# Tuning the minimum direct gap of Li2TaNbO6 (R3) by strain along [0001] under uniaxial stress

The aim is the strain along [0001] under uniaxial stress that brings the minimum direct gap of Li2TaNbO6 (R3) to 5.43 eV within 0.01 eV. The calculations use HSE06@PBE in GPAW. The calculations start from structures previously relaxed with PBEsol. Calculations are available only at 0, +1.2, +2.4 and +3.6 %.

The first run, at 0 %, gives 5.51 eV. At the extreme setting the first result was too high, which leaves settings on one side only. The next run, at +2.4 %, gave 5.46 eV.

A straight line through the last two runs reaches the target at about +3.8 %. The nearest available setting, +3.6 %, gives 5.43 eV. With this, the search for 5.43 eV is complete after three runs.